### Selecting a crystal by volume per atom from among crystals of space group P6_3/mmc

Target: a volume per atom of 24.10 Å³, within 0.80 Å³, among 14 crystals of space group P6_3/mmc. Candidates are calculated sequentially with LDA in CP2K 2026.2.

For all candidates, the mean atomic mass is available in advance:

```
candidate  mean atomic mass (u)
MnCoGe                     62.2
InTe                      121.2
V3Sn                       67.9
InCuO2                     52.6
MoN                        55.0
TiC                        29.9
LaBr2                      99.6
TiMn2                      52.6
LaAgO2                     69.7
Mg2SbTe2                   85.1
NaAlO2                     20.5
GaSe                       74.3
MnCoSi                     47.3
GeO2                       34.9
```

In earlier results for crystals of space group P6_3/mmc, crystals whose mean atomic mass is higher mostly have a volume per atom that is larger as well. This trend steers the search. The search starts with TiC. Its volume per atom comes out at 11.51 Å³. As the value falls short of the target, a crystal with a higher mean atomic mass is chosen next. This is V3Sn, at 67.9 u, and the result is 14.65 Å³. The last result is short of the target, so the search moves to LaBr2, which has a higher mean atomic mass (99.6 u). It returns 31.30 Å³. From the last two results, a linear estimate places the target at about 85.9 u in mean atomic mass. Among those left, Mg2SbTe2 is nearest, with 85.1 u, and returns 27.45 Å³. Drawing a straight line through the two most recent results points to a mean atomic mass near 72.5 u. We therefore try GaSe (74.3 u) and obtain 23.70 Å³. The search stops at GaSe, which gives 23.70 Å³ and so meets the target of 24.10 Å³ after five runs.